**Films with (100) faces: locating a crystal with a prescribed work function**

To identify a crystal with a work function of 5.90 eV (tolerance 0.07 eV) among 13 films with (100) faces, PBEsol calculations were run in VASP 6.6.1 for one candidate at a time. For each candidate, the mean nearest-neighbour distance was already available from earlier calculations and is listed here.

| candidate | crystal structure | film | mean nearest-neighbour distance (Å) |
|---|---|---|---|
| TiW4(100) | C2/m | 12.8 Å | 2.616 |
| IrRuO4(100) | P-42_1m | 4.5 Å | 1.911 |
| BaNiS2(100) | P4/nmm | 6.5 Å | 2.427 |
| CoP(100) | Pnma | 5.0 Å | 2.167 |
| NbFeO4(100) | Cmmm | 13.0 Å | 1.905 |
| Cu2AgSn2(100) | C2/m | 3.9 Å | 2.666 |
| TiPtSi2(100) | Pmn2_1 | 6.0 Å | 2.487 |
| Zr4CuAg(100) | C2/m | 11.4 Å | 2.825 |
| HgTe(100) | I-4m2 | 11.8 Å | 2.999 |
| ZrTiSi3Ge(100) | C2 | 8.7 Å | 2.527 |
| Ni4Pd(100) | C2/m | 7.2 Å | 2.398 |
| Zr4As4C(100) | I4/mmm | 7.0 Å | 2.456 |
| CoNiB2(100) | C2/m | 3.6 Å | 1.947 |

Earlier results for films with (100) faces showed that those with a larger mean nearest-neighbour distance mostly had a smaller work function. This guided the choice of candidates. For Zr4As4C(100), the first crystal calculated, the result was 4.21 eV. As the last result was too low, the search moved to a smaller mean nearest-neighbour distance and took NbFeO4(100) (1.905 Å), giving 5.90 eV. This matched the target of 5.90 eV within the tolerance, so this crystal was the one being looked for.